## Crystals of space group P4_2/mnm: looking for a suitable maximum zone-centre phonon frequency without LO shift

Among 12 crystals of space group P4_2/mnm, the aim was to find one whose maximum zone-centre phonon frequency without LO shift is 261 cm⁻¹, give or take 20 cm⁻¹. Each candidate was calculated in turn with PET-OMat-S, using UPET. From earlier calculations, the volume per atom of each candidate is as follows:

| candidate | volume per atom (Å³) |
|---|---|
| ZrO2 | 13.083 |
| Nb2NiSe6 | 22.343 |
| ZnO | 12.983 |
| In3Fe | 21.235 |
| TiO2 | 10.702 |
| MgO | 12.780 |
| Li2CrF6 | 10.836 |
| Ta2ZnO6 | 11.865 |
| Nb2ZnSe6 | 24.163 |
| TaO2 | 11.947 |
| HfO2 | 12.696 |
| NbO2 | 12.281 |

Within crystals of space group P4_2/mnm, earlier results point to a lower maximum zone-centre phonon frequency without LO shift for those with a larger volume per atom in most cases, so I used that as a guide.

The first candidate was Li2CrF6, with a maximum zone-centre phonon frequency without LO shift of 679 cm⁻¹. That is too high, so the next candidate had a larger volume per atom: In3Fe, at 21.235 Å³. It gave 251 cm⁻¹. This crystal fits the target, so no further candidates needed checking.